To find which of 12 crystals of space group R3m has a volume per atom of 29.1 Å³ within 0.9 Å³, candidates are calculated one at a time with RPBE in VASP.

The candidates and their known mean atomic mass are as follows:

| candidate | mean atomic mass (u) |
|---|---|
| SiGe2Sn | 73.01 |
| Al2SbP | 51.67 |
| Pb7Se3S4 | 129.68 |
| Si3Sn | 50.74 |
| YScAl2N4 | 30.48 |
| BaPbTeSe | 137.78 |
| Ga2SbAs | 84.03 |
| Al2SbAs | 62.66 |
| TaGe2Sb | 111.99 |
| In2SbAs | 106.58 |
| NbGe2Sb | 89.98 |
| TiMoN | 52.61 |

For crystals of space group R3m, earlier results suggest that the volume per atom is mostly larger where the mean atomic mass is higher. The choice of candidates follows this trend.

The search starts with TiMoN, whose volume per atom comes out as 12.5 Å³. Since the value is too low, the search turns to a higher mean atomic mass, choosing Pb7Se3S4 (129.68 u). It gives 29.4 Å³. This is the crystal the search was looking for, found after two runs.